Using PBEsol+D3(BJ) in GPAW, we compute the effective electron mass of 11 crystals that contain selenium one by one until a candidate reaches 0.083 mₑ within 0.004 mₑ. All calculations use structures that we first relax with r2SCAN. The table below gives the minimum direct gap of every candidate from earlier calculations.

| candidate | structure | minimum direct gap (eV) |
|---|---|---|
| ZnCdSe2 | P3m1 | 0.596 |
| Zn4BeSe5 | I-4 | 1.663 |
| MgCdSe2 | P3m1 | 1.161 |
| Mg4BeSe5 | I-4 | 2.525 |
| BeCd5Se3S3 | P3m1 | 0.645 |
| ZnCdSeS | P3m1 | 0.682 |
| ZnCd5Se3S3 | P3m1 | 0.568 |
| MgCd5Se3S3 | P3m1 | 0.796 |
| ZnCd5SeS5 | P31m | 0.958 |
| MgCd5SeS5 | P31m | 1.216 |
| Cd5PbSe3S3 | P3m1 | 0.829 |

In earlier results for crystals that contain selenium, crystals with a larger minimum direct gap mostly show a larger effective electron mass. The search relies on this trend.

For Zn4BeSe5, the first candidate, the calculation gives 0.119 mₑ. This is too high, so we turn to a crystal with a smaller minimum direct gap: MgCdSe2, with a minimum direct gap of 1.161 eV, gives 0.123 mₑ. Against expectation, the result for MgCdSe2 is further from the target, so the minimum direct gap gives only partial guidance. We keep searching. A smaller minimum direct gap should lower the result, so we calculate ZnCd5Se3S3, with 0.568 eV, and find 0.081 mₑ. This makes it the crystal sought, and the search stops here.